Which of 13 crystals of three elements has an elastic constant C13 of 17.0 GPa, within 0.9 GPa? To answer this, the candidates are calculated one at a time with PBE+D3(BJ) in the unnamed plane-wave code.

Below, the formation energy of each candidate is given. All values stem from earlier calculations.

| candidate | formation energy (eV/atom) |
|---|---|
| GaInSe2 (R3m) | -0.4959 |
| TiAsCl (P3m1) | -0.9239 |
| ScNbTe4 (P-6m2) | -0.5846 |
| Ni2TeSe (P4mm) | -0.2057 |
| Al2SeS (P-3m1) | -0.7817 |
| TaWS4 (P-3m1) | -1.0561 |
| PtSnTe4 (P3m1) | -0.2504 |
| CdPbI4 (P3m1) | -0.8943 |
| YGaN2 (P-4m2) | -0.8531 |
| Zr2CS2 (I4/mmm) | -0.9125 |
| TiMoS4 (P-6m2) | -1.1345 |
| MoSeS (P-6m2) | -0.8372 |
| WPI (P6_3mc) | 0.0071 |

For crystals of three elements, a higher formation energy mostly goes with a higher elastic constant C13. The search uses this as a guide.

First, MoSeS is calculated. The result is 11.8 GPa.

This falls short of the target. The next crystal, Al2SeS, has a higher formation energy of -0.7817 eV/atom. Its result is 9.8 GPa.

The result for Al2SeS moved away from the target. This goes against the rule of thumb. So the formation energy is not all that counts. The search goes on. Since the value is too low, we pick ScNbTe4 with its higher formation energy (-0.5846 eV/atom) and obtain 17.1 GPa.

The value is close enough to 17.0 GPa. This crystal is therefore the answer.